Finding the biaxial strain in the (001) plane that gives Rb2S (antifluorite) a chosen volume per atom

I tried to determine the biaxial strain in the (001) plane at which Rb2S (antifluorite) reaches a volume per atom of 38.71 Å³, allowing a deviation of 0.10 Å³. All runs were done with PBE in VASP 6.6.1. Only -3, -2, -1 and 0 % could be used as settings in my runs.

For a starting point I chose -2 %. This gave 38.99 Å³. The value so far was too high. Since stretching a crystal usually gives it more volume, I moved to -3 %, which gave 38.45 Å³. So the search ended here. The settings -3 % and -2 % are next to each other, and their results bracket 38.71 Å³ without either being close enough. I report -3 % as the closest, with 38.45 Å³. Drawing a straight line between the two results, I estimate that the target would be reached at about -2.5 %.